The density was to come to 7.6 g/cm³, within 0.4 g/cm³, for one of 13 crystals that contain tantalum. The candidates were calculated singly with PBEsol in ABINIT.

For all candidates the mean atomic mass was known in advance:

| candidate | structure | mean atomic mass (u) |
|---|---|---|
| Ta5Mo3 | P4/mmm | 149 |
| Ta2Co | I4/mcm | 140 |
| TaNbO5 | P2/m | 51 |
| Ta2AsP | P-6m2 | 117 |
| TaGaO4 | P2/c | 52 |
| Zr2HfTaN4 | P-6m2 | 75 |
| TiTa2SiC2 | I4mm | 77 |
| Sr2TaAlO6 | Fm-3m | 48 |
| TaNbN2 | P-6m2 | 75 |
| TaInS2 | P-6m2 | 90 |
| Ta2RuW | Heusler | 162 |
| TaW2Mo | Heusler | 161 |
| TaNb3Bi4 | C2 | 162 |

Earlier results for crystals that contain tantalum showed that those with a higher mean atomic mass mostly had a higher density. This guided the choice of candidates.

1. For TaNb3Bi4, the first candidate, the density came out as 12.0 g/cm³.
2. Being too high, the result pointed to a lower mean atomic mass. TaInS2 (90 u) was calculated next and gave 7.4 g/cm³.

This was the crystal that was sought, and the search stopped after two runs.